Finding the share of Na replaced by Ag that gives NaLiS (half-Heusler) the wanted volume per atom

The aim was to find the share of Na replaced by Ag at which NaLiS (half-Heusler) has a volume per atom of 18.9 Å³, to within 0.1 Å³, using PBE calculations in VASP. The available runs are restricted to 0, 25, 50, 75 and 100 %, and intermediate settings were not computed.

We started at 0 %, which gives 19.9 Å³. With the first run at an extreme setting giving too high a value, there was only one way to go, and 50 % was run next, giving 18.9 Å³. The target, 18.9 Å³, is thus reached within the tolerance after two runs, and the search ends.